# Search for the biaxial strain in the (001) plane that sets the in-plane stress of SiGeN2O (P2_1)

Using PBE in CP2K, runs at several settings of the biaxial strain in the (001) plane are made until the in-plane stress of SiGeN2O (P2_1) lies within 0.600 GPa of -5.860 GPa. The available settings are limited to -2.4, -1.2, +1.2 and +2.4 %.

A first calculation at -1.2 % gives -3.029 GPa. It is known that more stretching needs more tensile stress. With the value so far too high, the search moves to -2.4 %, which yields -5.909 GPa. The result lies within the tolerance, so the search stops here. Interpolating between the runs gives about -2.38 % for exactly -5.860 GPa.